For VB2 (P6/mmm), the pressure giving a c-axis product of resistivity and mean free path of 6.193 ×10⁻¹⁶ Ω m² within 0.005 ×10⁻¹⁶ Ω m² is located by calculations with PBEsol in the unnamed plane-wave code. Calculations are available only at the following settings: 0, 5, 10 and 15 GPa.

The search starts at 0 GPa, with a result of 6.269 ×10⁻¹⁶ Ω m². The first run used the extreme setting at one end of the available range, and its value was already too high. Only settings on one side of it could therefore bring the value down, and the next run used 5 GPa, which gave 6.237 ×10⁻¹⁶ Ω m². Linear estimation from the last two runs places the target near 11.9 GPa. The closest available setting, 10 GPa, gives 6.196 ×10⁻¹⁶ Ω m². This meets the target within the tolerance. In total, three runs were needed.